The workflow calculates the ionisation energy of 8 films that contain gallium, one at a time. It stops when a result lies within 0.09 eV of 4.71 eV. The calculations use r2SCAN in VASP 6.6.1. For each candidate, the mean nearest-neighbour distance is already known from earlier calculations. The table shows these values.

\begin{tabular}{lrrr}
\hline
candidate & crystal structure & film & mean nearest-neighbour distance (Å) \\
\hline
GaAs(110) & zinc blende & 16.0 Å & 2.44 \\
Ga2AsN(11-20) & P3m1 & 7.1 Å & 2.03 \\
Al4GaSb4As(010) & Cm & 4.3 Å & 2.53 \\
AlGa2InP4(010) & Cm & 3.9 Å & 2.31 \\
Ga2InSb3(100) & I-4m2 & 8.8 Å & 2.68 \\
GaInO3(11-20) & R3c & 5.3 Å & 1.96 \\
GaSiO3(11-20) & P-31m & 9.4 Å & 1.76 \\
GaIn2Sb2As(010) & Imm2 & 13.3 Å & 2.63 \\
\hline
\end{tabular}

Among films that contain gallium, a larger mean nearest-neighbour distance mostly goes with a lower ionisation energy. The search uses this to choose the next candidate.

The first calculation is for AlGa2InP4(010). The ionisation energy is 5.97 eV.

The value exceeds the target. A crystal with a larger mean nearest-neighbour distance is chosen next: Ga2InSb3(100), at 2.68 Å. It gives 4.69 eV.

This crystal meets the tolerance. The search among candidates is complete.